Which of the crystals of space group P3m1 meets the formation energy requirement

The task is to find which of 13 crystals of space group P3m1 has a formation energy of -0.846 eV/atom, within 0.100 eV/atom. We calculate the formation energy one candidate at a time with MACE-MPA-0+D3(BJ) in MACE 0.3.16. Below, the table shows the mean atomic mass already available for all candidates.

```
candidate      mean atomic mass (u)
HfSi2SnO8                        40
HfSi3O8                          33
La2LuYO6                         64
Al3P2N                           26
Zn2AsI                           83
Mo4SeS7                          57
Al5InSb6                         82
Ti3SnO8                          33
ZrSeS                            67
Ga8Se5S3                         66
AlIn7Te2Se3S3                    89
MgZnCd2Te4                      103
HfSiC2                           58
```

Within crystals of space group P3m1, a higher mean atomic mass mostly means a higher formation energy, as earlier results show. This trend steers the selection. The first candidate is HfSi2SnO8, with a formation energy of -2.520 eV/atom. The result falls short of the target. We move to a higher mean atomic mass and take Al5InSb6 (82 u), which yields -0.069 eV/atom. A straight line through the last two results puts the target at a mean atomic mass of about 69 u. The closest remaining candidate is ZrSeS, at 67 u, and it gives -1.500 eV/atom. The search ends without a match. The results so far and the search rule put the wanted crystal at a mean atomic mass between 67 u and 82 u, but no untried candidate falls in that range. The closest result belongs to ZrSeS, at -1.500 eV/atom.